**Share of S replaced by Se as a means to set the formation energy of ReWS4 (single layer)**

At which share of S replaced by Se does the formation energy of ReWS4 (single layer) reach -0.5157 eV/atom, within 0.0100 eV/atom? We answer this with r2SCAN calculations in GPAW 26.7.0. Calculations are available only at 0, 25, 50, 75 and 100 %.

The run at 75 % returns -0.4285 eV/atom.

The result lies above the target. To find the direction, we calculate at 50 % and obtain -0.5104 eV/atom. This is within tolerance, and the search ends.